How to screen crystals of four elements for a target band gap

In this example, the question is which of 14 crystals of four elements has a band gap of 4.754 eV, within 0.100 eV. We calculate the band gap for one candidate at a time, using HSE06@PBE in GPAW. Before these calculations, the crystal structures had been relaxed with PBEsol. The following table shows the mean atomic mass of each candidate, known in advance.

| candidate | structure | mean atomic mass (u) |
|---|---|---|
| Ca3AsPO8 | R3m | 27.24 |
| CsCdAs3O6 | R3 | 51.46 |
| Rb2TlBiCl6 | Fm-3m | 79.70 |
| Na4TeSeO6 | P3 | 32.88 |
| ZrAl2PbO6 | P4/mmm | 44.84 |
| Sr2ZrHfO6 | P4mm | 54.09 |
| Zn3CdHg2Se6 | Cm | 98.63 |
| Mg3Zn3Te2Se4 | Cm | 70.01 |
| Li2TaNbO6 | Fm-3m | 38.37 |
| SrMoSnO6 | P312 | 44.25 |
| Zn2Be2Te3S | Cm | 70.46 |
| Li2MgGeO4 | C2/m | 21.85 |
| MgZnHgSe3 | Cm | 87.86 |
| MgZr2PbS6 | Pmm2 | 60.63 |

Since earlier results for crystals of four elements show that a higher mean atomic mass mostly comes with a smaller band gap, the mean atomic mass gives us a hint about where to look.

We begin with Zn3CdHg2Se6. Its calculated band gap is 1.077 eV.

That falls short, so the next candidate is SrMoSnO6, with a lower mean atomic mass of 44.25 u. Its result is 3.804 eV.

Using a straight line through the two latest results, the estimate is a mean atomic mass of about 25.31 u. Of the candidates left, Ca3AsPO8 (27.24 u) is closest, and its result is 6.426 eV.

Next, we draw a straight line through the last two results. It meets the target near a mean atomic mass of 38.09 u, so we take Li2TaNbO6, the closest remaining candidate at 38.37 u, and get 3.840 eV.

From the last two results, a linear estimate points to a mean atomic mass of roughly 34.44 u. We try Na4TeSeO6, whose mean atomic mass of 32.88 u is nearest, and obtain 4.778 eV.

That value is close enough to the target of 4.754 eV, and this crystal is the one the search was after. It took five runs.